We seek the share of Hf replaced by Zr at which HfO2 (Pca2_1) has a density of 8.3 g/cm³, to within 0.2 g/cm³. The density is calculated with PBEsol using the unnamed code. Consider only 0, 25, 50, 75 and 100 %, since runs at any other setting are not possible here.

A first calculation at 75 % gives 7.2 g/cm³.

The result falls short of the target. With only one run the direction is unknown, so we calculate at 100 % as well and obtain 6.1 g/cm³.

A linear estimate based on the last two runs gives about 50 %. At 50 %, the nearest available setting, the result is 8.3 g/cm³.

This meets the target of 8.3 g/cm³ within the tolerance. The search ends after three runs.